We want the biaxial strain in the (0001) plane at which the maximum zone-centre phonon frequency without LO shift of Si4SnC5 (P3m1) reaches 867.27 cm⁻¹, within 2.00 cm⁻¹. GFN1-xTB calculations in tblite answer this. The runs exist for -0.8, 0, +0.8 and +1.6 %, and for no other settings.

We begin with 0 %. This gives 863.93 cm⁻¹.

This is below the target. We do not yet know the direction, so a second run at −0.8 % follows. It yields 872.20 cm⁻¹. The target of 867.27 cm⁻¹ sits between the results of −0.8 % and 0 %, two adjacent settings. Neither is close enough. So the search stops here. The nearer one is 0 %, which gives 863.93 cm⁻¹. A straight line between them meets the target at about −0.32 %.